# Search for the share of Cu replaced by Ag that gives Cu2O (Pn-3m) the wanted density

Here the question is at what share of Cu replaced by Ag the density of Cu2O (Pn-3m) comes to 6.94 g/cm³ within 0.05 g/cm³, and it is answered by PBE calculations run in the unnamed code. Only the settings 0, 25, 50, 75 and 100 % were accessible in the calculations.

Starting at 0 %, the calculation yields 5.98 g/cm³. Here the opening run sat at a limit of the range and came out too low. The search therefore turns to the remaining side, where 50 % gives 6.56 g/cm³. From a straight line through the two most recent results, the target should be met at roughly 83 %. At 75 %, the nearest available setting, the result is 6.74 g/cm³. Still short of the target, the search continues further on at 100 %, where the result is 6.91 g/cm³. The result meets the target of 6.94 g/cm³ within the tolerance, which ends the search.